Target mean nearest-neighbour distance in crystals of space group Immm that contain carbon: a candidate search

A mean nearest-neighbour distance of 2.159 Å, with a tolerance of 0.020 Å, is to be found among 12 crystals of space group Immm that contain carbon. Each candidate is calculated separately with PET-MAD-S 1.6 in UPET.

The known values of mean atomic mass for all candidates are given in the following table.

<table>
<tr><th>candidate</th><th>mean atomic mass (u)</th></tr>
<tr><td>Nb2VC3</td><td>45.46</td></tr>
<tr><td>Zr2NbC3</td><td>51.90</td></tr>
<tr><td>Ta3W2C5</td><td>97.06</td></tr>
<tr><td>Ti3CN2</td><td>30.60</td></tr>
<tr><td>Sc3RuC4</td><td>35.50</td></tr>
<tr><td>Zr3HfC3N</td><td>62.78</td></tr>
<tr><td>Ti2VC3</td><td>30.45</td></tr>
<tr><td>ZrTa2C3</td><td>81.53</td></tr>
<tr><td>Zr3Hf2C2N3</td><td>69.67</td></tr>
<tr><td>Sc3CoC4</td><td>30.23</td></tr>
<tr><td>TiV2C3</td><td>30.96</td></tr>
<tr><td>TaNb2C3</td><td>67.13</td></tr>
</table>

For crystals of space group Immm that contain carbon, earlier results show that a higher mean atomic mass mostly goes with a larger mean nearest-neighbour distance. This was used to guide the choice.

1. The search begins with Ti3CN2. Its mean nearest-neighbour distance comes out as 2.128 Å.
2. As the result is below the target, Sc3RuC4 was chosen next for its higher mean atomic mass (35.50 u). This gives 1.878 Å.
3. For Sc3RuC4, the result went the wrong way despite its mean atomic mass. Other factors besides mean atomic mass clearly play a part, so further candidates are calculated. As the result is below the target, Zr3Hf2C2N3 was chosen next for its higher mean atomic mass (69.67 u). This gives 2.277 Å.
4. From a straight line through the two most recent results, a mean atomic mass of about 59.56 u is expected to meet the target. Zr3HfC3N, with 62.78 u, is nearest among those left and yields 2.323 Å.
5. The rule of thumb fails for Zr3HfC3N, whose result is further from the target. This shows that mean atomic mass is not the whole story, and the search continues. As the result is above the target, Nb2VC3 was chosen next for its lower mean atomic mass (45.46 u). This gives 2.165 Å.

This crystal meets the tolerance and is the one that was looked for.